## A search over the pressure for the band gap of Hf2TiO6 (I4/mmm)

The aim of this search is to find the pressure at which the band gap of Hf2TiO6 (I4/mmm) reaches 1.345 eV, within 0.005 eV. The question is answered with LDA calculations in VASP 6.6.1. The crystal structures were not relaxed with the method used for the properties but, in a preceding step, with PBEsol. It should be kept in mind that the runs are restricted to the settings 0, 4, 8 and 16 GPa.

At 0 GPa, the first run gives a value of 1.331 eV. With the first run at an extreme setting and its value too low, all remaining choices lay on one side. Of these, 4 GPa was taken next. Its result was 1.357 eV. The target of 1.345 eV lies between the results for 0 GPa and 4 GPa, which are neighbouring settings, yet neither result falls within the tolerance. The closest is 4 GPa, with 1.357 eV. A straight line between the two results reaches the target at about 2.2 GPa.